Among 15 crystals of space group Cm, one with a band gap of 1.18 eV (tolerance 0.08 eV) is sought. Each candidate is calculated in turn with PBE in Quantum ESPRESSO. Already available for all candidates is the mean atomic mass:

```
candidate      mean atomic mass (u)
AlBP2                          24.9
Bi3SbPClO4                     87.9
Cd5HgS6                        79.6
Al2Ga3Sb2As2P                  68.7
Mg2ZnSi3N6                     23.5
SnGeSiC                        57.9
Sc2AlIn3N6                     45.4
MgZn2Cd3O6                     49.0
Nb2VN3                         46.5
Hf2Ta3WC6                      96.3
CaMgC4                         18.7
Zn3Ga2GeO8                     38.3
LuAl2GaO6                      39.5
HfSi3Ge2N8                     37.1
Si7Ge2Sn3C2                    51.6
```

Guide: for crystals of space group Cm, earlier results show a smaller band gap mostly where the mean atomic mass is higher. Start with LuAl2GaO6: 3.27 eV. Above the target, so a higher mean atomic mass is needed: Bi3SbPClO4, at 87.9 u, gives 1.03 eV. By a straight line through the last two results, the target lies at a mean atomic mass of about 84.7 u, so Cd5HgS6 (79.6 u) is next: 0.70 eV. The result for Cd5HgS6 moved away from the target, against the rule of thumb, so mean atomic mass is not all that counts. The search continues. To bring the value up toward the target, we try a lower mean atomic mass. Al2Ga3Sb2As2P, at 68.7 u, gives 0.33 eV. Al2Ga3Sb2As2P moves away from the target, so mean atomic mass is not the only factor. Continuing. With the result below the target, the next choice is MgZn2Cd3O6, which has a lower mean atomic mass of 49.0 u. Its result is 0.37 eV. Too low. Next is Sc2AlIn3N6, whose mean atomic mass is lower (45.4 u). Result: 1.14 eV. Sc2AlIn3N6 gives 1.14 eV and meets the target. Total: six runs.